For TiVC2 (R-3m), the shear strain between [1-100] and [0001] that brings the mean nearest-neighbour distance to 2.098 Å within 0.002 Å was sought through calculations with PBE in VASP. Runs are restricted to the settings 0, +1.12, +2.25 and +3.38 %.

At 0 %, the first calculation yielded 2.108 Å.

Since the first run, at the outermost setting, gave too high a value, only one direction was left open. Accordingly, +1.12 % was examined next, and 2.097 Å was obtained.

With this, the target was reached to within the tolerance after two runs in total.

Exactly 2.098 Å would be obtained at about +1.02 %, according to interpolation between the runs.